# Biaxial strain in the (111) plane and the in-plane stress of MgO (rock salt): locating a target value

Exercise: at which biaxial strain in the (111) plane does the in-plane stress of MgO (rock salt) reach -4.55 GPa, within 0.90 GPa? We answer this with calculations using PBE in Quantum ESPRESSO. Only the following settings can be computed: -2.4, -1.2, +1.2 and +2.4 %.

First, a run at -2.4 %. This gives -9.94 GPa. We have a value that is too low. It is known that more stretching needs more tensile stress. This points to +1.2 % as the next setting. That run gives 4.28 GPa. The last two runs define a straight line. On it, the target lies at roughly -1.0 %. The closest setting we can use is -1.2 %, which gives -4.73 GPa. This meets the target of -4.55 GPa within the tolerance. The search took three runs.

Here are the runs from this exercise, listed in the order they were made.

```
strain (%)  in-plane stress (GPa)
-2.4                        -9.94
1.2                          4.28
-1.2                        -4.73
```